## A target volume per atom among crystals of space group P6/mmm that contain silicon

Among 12 crystals of space group P6/mmm that contain silicon I want to find one with a volume per atom of 15.0 Å³, within 0.6 Å³. The volume per atom is computed with PBE in the unnamed plane-wave code for one candidate after another.

For every candidate the mean atomic mass is known in advance, as the following table shows.

| candidate | mean atomic mass (u) |
|---|---|
| SiB6 | 13.28 |
| MgSi2N2 | 21.70 |
| Si2Sn3 | 82.46 |
| Ta2Si2O | 86.81 |
| ScSi2O3 | 24.85 |
| Cd3Si | 91.33 |
| MnSi4 | 33.46 |
| Si6C | 25.79 |
| WSi2C3 | 46.01 |
| TaSi2Ge3 | 75.83 |
| Zn2SiN2 | 37.37 |
| Si3Te | 52.96 |

Earlier results for crystals of space group P6/mmm that contain silicon show that those with a higher mean atomic mass mostly have a larger volume per atom. I use this to guide my choice. My first choice is MgSi2N2, with a result of 12.6 Å³. The value falls short, so I look for a higher mean atomic mass and pick MnSi4, at 33.46 u. Its result is 14.8 Å³. This is near enough to 15.0 Å³, and I take this crystal as the one sought.